Target electron affinity among films with (11-20) faces

Search over 13 films with (11-20) faces for an electron affinity of 3.784 eV within 0.060 eV. Method: r2SCAN in VASP 6.6.1, one candidate per run. All structures had been relaxed with PBE first. The table lists the band gap of every candidate, as known from earlier calculations.

```
candidate           crystal structure   film  band gap (eV)
Cd5Te4S(11-20)                    R3m  9.2 Å          1.750
ScTlS2(11-20)                P6_3/mmc  5.7 Å          1.737
MgZnO2(11-20)                     R3m  8.2 Å          2.366
Al4Bi2SbP(11-20)                 P3m1  4.3 Å          1.787
Al2Ga2InAs5(11-20)                R3m  8.2 Å          1.421
GaInAsN(11-20)                   P3m1  3.7 Å          1.626
Cd3SeS2(11-20)                   P3m1  8.5 Å          1.947
LiAlO2(11-20)                    R-3m  7.1 Å          3.905
Al2CS(11-20)                      R3m  3.5 Å          2.213
Ga2AsN(11-20)                    P3m1  7.3 Å          0.759
GaIn2SbP2(11-20)                 P3m1  8.5 Å          1.175
MgTe(11-20)                  wurtzite  4.6 Å          3.499
Ca2Zn2SeS3(11-20)                P3m1  4.2 Å          3.159
```

Guide: for films with (11-20) faces, earlier results show a smaller electron affinity mostly where the band gap is larger.

Start with Al2Ga2InAs5(11-20): 3.953 eV. To come down, the search turns to a larger band gap: GaInAsN(11-20) (band gap 1.626 eV) yields 3.760 eV. This matches 3.784 eV within the tolerance, so this crystal is the one looked for.